Finding the biaxial strain in the (001) plane that gives Cd2SeSO8 (Amm2) a chosen effective hole mass

This page records a search for the biaxial strain in the (001) plane at which the effective hole mass of Cd2SeSO8 (Amm2) comes to 1.770 mₑ, with a tolerance of 0.010 mₑ. All runs use PBE+D3(BJ) in GPAW. Before these calculations, all structures had been relaxed using PBE. We can run calculations at -1.6, -0.8, 0, +0.8 and +1.6 % and at no other settings.

A first calculation at 0 % yields 1.716 mₑ. This is below the target. With only one point, the direction is not yet clear, so we try -1.6 % next, which gives 1.625 mₑ.

On a straight line through the two most recent points, the target would be met at about +0.95 %. The closest available setting, +0.8 %, gives 1.776 mₑ. This meets the target of 1.770 mₑ within the tolerance, so no further runs are needed.